To find which of 10 crystals of space group Pm-3 has a shear modulus of 61.6 GPa within 2.0 GPa, I calculated the shear modulus for one candidate at a time with PET-OMat-S in UPET 0.3.1.

Previous calculations have already provided the volume per atom of all candidates, as shown here:

```
candidate,volume per atom (Å³)
NiRuMo6,14.95
V6CoRh,13.11
CoNiMo6,14.50
AlGaW6,15.66
Nb6AlPt,17.66
CuPtW6,15.64
Nb6BiSb,19.22
Mn6FeNi,10.85
Mn6FePd,11.62
Zr6ZnNi,20.25
```

A rule of thumb from earlier work on crystals of space group Pm-3: where the volume per atom is larger, the shear modulus is mostly lower. This guides the choice here.

Starting with NiRuMo6, the result is 92.9 GPa. The result is above the target, so I moved to a crystal with a larger volume per atom, namely Nb6AlPt (17.66 Å³). That gives 60.7 GPa. So this crystal is the one, found after two runs.